There are 14 crystals of space group P-3m1 to choose from. The aim is a density of 10.602 g/cm³, within 0.100 g/cm³. Candidates are calculated one after the other with r2SCAN+SOC in the unnamed plane-wave code.

For every candidate, the mean atomic mass is already known. The table lists it.

| candidate | mean atomic mass (u) |
|---|---|
| MgCdTe2 | 97.98 |
| LaIn2N3 | 68.43 |
| Zr3C2 | 59.54 |
| Sc3Sb2S | 68.41 |
| In3Au2 | 147.68 |
| Zr2Nb4C3 | 65.57 |
| Ti3C2N | 30.27 |
| CdPb2Te2Se | 143.50 |
| ZrTiC2 | 40.78 |
| In2AuSb3 | 131.98 |
| Nb3C2 | 60.55 |
| Nb4V2C3 | 56.62 |
| In3Cu2 | 94.31 |
| BaSrO2 | 64.24 |

Among crystals of space group P-3m1, a higher mean atomic mass mostly goes with a higher density. We use this to guide the search.

The search starts with CdPb2Te2Se, which gives 7.780 g/cm³. The result lies below the target. We therefore turn to a crystal with a higher mean atomic mass: In3Au2, at 147.68 u. Its value is 10.647 g/cm³. The result matches the target of 10.602 g/cm³. This crystal is the one sought.